Candidates for a target Fermi velocity among crystals that contain cadmium

Which of 11 crystals that contain cadmium has a Fermi velocity of 5.95 ×10⁵ m/s within 0.30 ×10⁵ m/s? Candidates are calculated one at a time with PBE in GPAW. Structures: relaxed in advance with PBEsol, not with the method used for these values. For guidance, the already known mean atomic mass of the candidates is tabulated below.

| candidate | structure | mean atomic mass (u) |
|---|---|---|
| ZrCd | P4/nmm | 101.82 |
| CdPbTeS | Pmm2 | 119.82 |
| Cd3Au | Cu3Au type | 133.55 |
| CdHgTeSe | Amm2 | 129.89 |
| CdAuSn2 | P-3m1 | 136.70 |
| CdSnSb2 | R3m | 118.66 |
| CdAu | Pmma | 154.69 |
| CdFeO2 | P4/mmm | 50.06 |
| HgCdTe2 | R-3m | 142.05 |
| CdTe | I-4m2 | 120.00 |
| CdSe | rock salt | 95.69 |

Earlier results for crystals that contain cadmium show that a higher mean atomic mass mostly goes with a higher Fermi velocity. This guides the choice among crystals that contain cadmium. Candidate 1: CdAuSn2. Result: 8.88 ×10⁵ m/s. The last value is too high. Moving to a lower mean atomic mass, the next candidate is CdSnSb2, with 118.66 u. It gives 4.63 ×10⁵ m/s. Joining the last two results by a straight line gives a mean atomic mass of roughly 124.26 u for the target. The closest candidate left is CdTe, with 120.00 u. It gives 10.58 ×10⁵ m/s. The result is above the target, so the next candidate has a lower mean atomic mass: CdPbTeS, at 119.82 u. It gives 5.86 ×10⁵ m/s. The target of 5.95 ×10⁵ m/s is met by this crystal, and the search stops here.